# Ga3InSeS3 (P3m1): determination of the share of Se replaced by Te required for a specified mean nearest-neighbour distance

We require the share of Se replaced by Te that brings the mean nearest-neighbour distance of Ga3InSeS3 (P3m1) to 2.434 Å (tolerance 0.003 Å). Runs were made with the unnamed plane-wave code at the PBE+D3(BJ) level. The settings that can be calculated are 0, 33.3, 66.7 and 100 %. Values in between cannot be run.

We began at 66.7 %, which gives 2.446 Å. Too high, and the direction is not yet known, so a second point was taken at 100 %, giving 2.480 Å. Wrong direction: the next run was therefore at 0 %, on the opposite side, and gives 2.425 Å.

The results at 0 % and 66.7 % straddle the target. A run at 33.3 %, in between, gives 2.435 Å. The result is within tolerance of the target of 2.434 Å, and the search closes here. Interpolation between the runs suggests that 2.434 Å exactly corresponds to about 30.0 %.

All calculations referred to above are set out below in the order performed.

\begin{tabular}{lr}
\hline
share replaced (\%) & mean nearest-neighbour distance (Å) \\
\hline
66.7 & 2.446 \\
100 & 2.480 \\
0 & 2.425 \\
33.3 & 2.435 \\
\hline
\end{tabular}